The question is which of 10 crystals of two elements has a bulk modulus of 300.29 GPa, within 10.00 GPa. The bulk modulus is calculated one candidate at a time with rev-vdW-DF2 in CP2K 2026.2. The table below gives the volume per atom of each candidate, taken from earlier calculations.

\begin{tabular}{lrr}
\hline
candidate & structure & volume per atom (Å³) \\
\hline
PbSe & C2/m & 33.05 \\
NbP & P6\_3/mmc & 19.36 \\
CdCl2 & R-3m & 25.45 \\
YN & rock salt & 14.69 \\
RbF & rock salt & 22.76 \\
Au3N & ReO3 type & 19.81 \\
RuS2 & Pa-3 & 15.00 \\
TaB2 & P6/mmm & 9.11 \\
ZrZn & CsCl type & 18.37 \\
WC & wurtzite & 12.50 \\
\hline
\end{tabular}

For crystals of two elements, earlier results link the volume per atom and the bulk modulus. Where the volume per atom is larger, the bulk modulus is mostly lower. This guides the selection.

First, RbF is calculated. The result is 28.49 GPa.

The value is below the target. The next candidate needs a smaller volume per atom. TaB2 has 9.11 Å³ and gives 305.00 GPa.

The tolerance is met by this crystal. The search took two runs in total.